The aim is a density of 4.23 g/cm³ (tolerance 0.01 g/cm³) for Ba2TiVS6 (P-3m1), to be reached by adjusting the biaxial strain in the (0001) plane. All runs are carried out with VASP at the PBE level. Calculations are available only at the settings -2, -1, 0, +1 and +2 %.

At 0 %, a value of 4.16 g/cm³ is obtained.
The current value being too low, the next setting is taken on the side indicated by the fact that stretching a crystal usually lowers its density. At -2 %, 4.30 g/cm³ is found.
On a straight line through the last two results the target lies near -1.0 %. This is approximated by -1 %, which gives 4.23 g/cm³.
The result agrees with the target, 4.23 g/cm³, to within the tolerance. The search is therefore stopped.